The density of crystals that contain niobium: a targeted search

This page records a search among 9 crystals that contain niobium for a density of 12.31 g/cm³ (tolerance 0.30 g/cm³). Each candidate was calculated individually with MACE-MPA-0 as implemented in MACE. The table below lists the mean atomic mass of each candidate, which is already known.

```
candidate    structure  mean atomic mass (u)
LiNbO3            C2/c                  29.6
YNbSi2O8         I-4m2                  30.5
Ta3Nb3C4N2          Pm                  74.8
TaNb2Ru9         P-3m1                 106.4
NbAg3       Cu3Au type                 104.1
TaNb4N5           Amm2                  62.3
TaNbW3            I4mm                 165.1
ZrNbO4          Pmc2_1                  41.4
Ta3Nb2VN3           Cm                  91.3
```

In earlier results for crystals that contain niobium, crystals with a higher mean atomic mass have mostly shown a higher density. This observation is used to choose among the candidates.

1. For YNbSi2O8, the first candidate, the calculated density is 4.39 g/cm³.
2. The next candidate is TaNb2Ru9, selected for its higher mean atomic mass of 106.4 u, since the previous value was too low. Its result is 11.72 g/cm³.
3. The value lies below the target. TaNbW3, whose mean atomic mass is higher at 165.1 u, is therefore calculated next and gives 16.28 g/cm³.

With three runs completed, the search is closed without a result. The wanted crystal is expected to have a mean atomic mass somewhere between 106.4 u and 165.1 u, according to the results and the rule followed throughout, and no untried candidate meets this condition. The closest value was 11.72 g/cm³, found for TaNb2Ru9.